**Finding the pressure that gives Mg5ZnO6 (Cmmm) a chosen minimum direct gap**

The minimum direct gap of Mg5ZnO6 (Cmmm) is to be brought to 4.128 eV, within 0.040 eV, by choosing the pressure. PBEsol calculations in VASP are used. The possible settings are 0, 4, 8 and 12 GPa. Values between them were not calculated.

The first run, at 0 GPa, gives 3.804 eV. A result that is too low at an extreme setting leaves settings on one side only. The search therefore continued with 4 GPa. This run gave 4.008 eV.

A straight line through the last two runs reaches the target at about 6.4 GPa. The nearest available setting is 8 GPa. It gives 4.199 eV. No available setting met the tolerance. The target of 4.128 eV lies between the results for 4 GPa and 8 GPa, but neither is close enough. The closer result came from 8 GPa, with 4.199 eV. A straight line between the two results reaches 4.128 eV at about 6.5 GPa.